Biaxial strain in the (001) plane needed for a target volume per atom in In8AsP7 (Fmm2)

In8AsP7 (Fmm2): vary biaxial strain in the (001) plane until the volume per atom is 25.531 Å³ (tolerance 0.030 Å³). Calculated with PET-OMAD-S using UPET. Runs are available only at -1, 0, +1 and +2 %.

First run at 0 % gives 25.744 Å³. The result is too high, and stretching a crystal usually gives it more volume. That points to -1 %, which was run next and gives 25.515 Å³. This is within the tolerance around the target of 25.531 Å³, so the search ends here after two runs. Interpolated setting for exactly 25.531 Å³: about -0.93 %.